Search over strain along [1-100] under uniaxial stress for a given uniaxial stress of MgCdS2 (P3m1)

Which strain along [1-100] under uniaxial stress brings the uniaxial stress of MgCdS2 (P3m1) to 0.6 GPa, within 0.1 GPa? Calculations with r2SCAN, done in VASP, settle this. Only the settings -1, -0.5, +0.5 and +1 % can be computed.

Start at -1 %. The run gives -0.5 GPa.

The value is too low. We know that more stretching needs more tensile stress. So we move to +0.5 %. The result is 0.3 GPa.

A linear estimate from the last two runs gives about +1.06 %. The run is made at +1 %, the nearest setting. Result: 0.6 GPa.

This is close enough. The search stops.